A search among films that contain tin for a prescribed surface energy

Calculations with PBE, performed in VASP for one candidate at a time, are used to find which of 12 films that contain tin has a surface energy of 0.44 J/m² to within 0.03 J/m². The mean nearest-neighbour distance of each candidate is known from earlier calculations and is listed below.

```json
[
  {"candidate": "ZnSnO3(100)", "crystal structure": "C2/m", "film": "19.0 Å", "mean nearest-neighbour distance (Å)": 1.99},
  {"candidate": "AuSn(10-10)", "crystal structure": "NiAs type", "film": "3.8 Å", "mean nearest-neighbour distance (Å)": 2.80},
  {"candidate": "CuAg2Sn(100)", "crystal structure": "Pmmn", "film": "7.1 Å", "mean nearest-neighbour distance (Å)": 2.86},
  {"candidate": "Cu2AgSn(100)", "crystal structure": "Ama2", "film": "8.9 Å", "mean nearest-neighbour distance (Å)": 2.65},
  {"candidate": "Cd2Ni3Sn2(110)", "crystal structure": "C2/m", "film": "7.7 Å", "mean nearest-neighbour distance (Å)": 2.55},
  {"candidate": "Ni3Sn4(001)", "crystal structure": "C2/m", "film": "10.2 Å", "mean nearest-neighbour distance (Å)": 2.57},
  {"candidate": "Sn2Pb3SeS4(11-20)", "crystal structure": "R3m", "film": "6.4 Å", "mean nearest-neighbour distance (Å)": 2.64},
  {"candidate": "InPdSn(11-20)", "crystal structure": "P3m1", "film": "8.6 Å", "mean nearest-neighbour distance (Å)": 2.69},
  {"candidate": "Mg2SiSnN4(100)", "crystal structure": "I-4", "film": "4.7 Å", "mean nearest-neighbour distance (Å)": 1.90},
  {"candidate": "SnPb4Se5(11-20)", "crystal structure": "R-3m", "film": "4.4 Å", "mean nearest-neighbour distance (Å)": 2.83},
  {"candidate": "Mg2Sn(111)", "crystal structure": "antifluorite", "film": "15.7 Å", "mean nearest-neighbour distance (Å)": 2.90},
  {"candidate": "CdSn2Te3(10-10)", "crystal structure": "P-3m1", "film": "3.9 Å", "mean nearest-neighbour distance (Å)": 2.88}
]
```

Since earlier results for films that contain tin show a lower surface energy mostly where the mean nearest-neighbour distance is larger, the candidates are chosen with this in view. Mg2SiSnN4(100) is calculated first. Its surface energy is 1.54 J/m². The value is above the target. A larger mean nearest-neighbour distance is therefore sought, and CdSn2Te3(10-10) (2.88 Å) is calculated next, giving 0.29 J/m². According to a linear estimate based on the last two results, the target corresponds to a mean nearest-neighbour distance of about 2.76 Å. AuSn(10-10), at 2.80 Å, is the closest candidate remaining and gives 0.43 J/m². This result matches the target within the tolerance, so the crystal is the one being looked for. The search required three runs.